## Locating a desired density among crystals that contain oxygen

This section looks among 10 crystals that contain oxygen for one whose density lies within 0.090 g/cm³ of 6.012 g/cm³. Each candidate was calculated in turn with WC in SIESTA 5.4.2.

The search draws on the known mean atomic mass of each candidate, given in this table.

```
candidate          mean atomic mass (u)
KNO2 (Cm)                          21.3
LiInO2 (I4_1/amd)                  38.4
ZnO (rock salt)                    40.7
Mg2ZnCdO4 (P3m1)                   36.3
BaCa2PbO (P4/mmm)                  88.1
MgCdO2 (P-4m2)                     42.2
ScZnInO4 (R3m)                     41.3
Sr2ZnWO6 (P2_1/c)                  52.0
Zn3CdO4 (Cm)                       46.6
Sr3PbO (Pm-3m)                     97.2
```

In earlier results for crystals that contain oxygen, those with a higher mean atomic mass mostly had a higher density. I relied on this when choosing the next candidate. I began with LiInO2, which gave 5.735 g/cm³. With the result too low, a higher mean atomic mass was called for, and MgCdO2 (42.2 u) came next, giving 4.952 g/cm³. The result for MgCdO2 moved away from the target, against the rule of thumb, so the mean atomic mass is not all that counts. As the result was below the target, the next candidate needed a higher mean atomic mass. Sr2ZnWO6, with 52.0 u, gave 6.921 g/cm³. From the last two results, a linear estimate pointed to a mean atomic mass of about 47.5 u. Among the remaining candidates, Zn3CdO4 was closest, with 46.6 u, and its result was 6.035 g/cm³. That places the crystal within the tolerance, and the search among the candidates ended there.